At which pressure does the change in volume per atom of TiSnPb2O6 (P4/mmm) reach -5.073 %, within 0.200 %? We answer this with CHGNet 0.3.0 calculations in the chgnet package. Runs are only possible at the following settings: 3, 6, 9 and 12 GPa.

Our first run is at 12 GPa and gives -6.400 %. Next came 9 GPa, which gave -5.035 %. It was chosen because the first run, made at the outermost setting, had produced a value that was too low, leaving only the settings on one side.

Since this lies within the tolerance, no further runs are needed. If we interpolate between the runs, the point where the result equals -5.073 % lies near 9.08 GPa.